For CaTi2PbO6 (P4/mmm) I look for the pressure at which the density comes to 6.46 g/cm³, within 0.01 g/cm³, using LDA calculations in VASP 6.6.1. Keep in mind that the only settings I am able to compute are 0, 2, 4 and 8 GPa.

The first run, at 0 GPa, gives 6.40 g/cm³. Since the value is too low and pressure raises the density, I shift to 2 GPa. The result there is 6.46 g/cm³. This is close enough to the target of 6.46 g/cm³, and the search ends after two runs.